Which of these 9 films that contain molybdenum has a surface energy of 0.708 J/m², within 0.060 J/m²? We find out by calculating one candidate after another with PBE in VASP 6.6.1.

From earlier calculations, the mean nearest-neighbour distance of each candidate is already known:

| candidate | crystal structure | film | mean nearest-neighbour distance (Å) |
|---|---|---|---|
| WMo2Si6(001) | C222 | 13.2 Å | 2.522 |
| NbMoAs2(010) | P2_1/m | 5.2 Å | 2.492 |
| TiCo2MoSi2(100) | Pmn2_1 | 3.6 Å | 2.351 |
| MoSiGe(110) | I4mm | 4.6 Å | 2.530 |
| Nb2WMo2(101) | I4/mmm | 12.6 Å | 2.679 |
| W2Mo(001) | Fmmm | 13.5 Å | 2.699 |
| IrMoO5(010) | Amm2 | 5.9 Å | 1.892 |
| WMo2(010) | Fmmm | 4.5 Å | 2.579 |
| Pt2Mo(001) | Immm | 8.4 Å | 2.718 |

Among films that contain molybdenum, a larger mean nearest-neighbour distance has mostly gone with a higher surface energy in earlier results, so the search uses that.

1. WMo2(010) first. Its surface energy is 2.810 J/m².
2. Too high, so we go to a smaller mean nearest-neighbour distance: IrMoO5(010) (1.892 Å), which gives 0.702 J/m².

This is the crystal that was sought, with a value matching 0.708 J/m².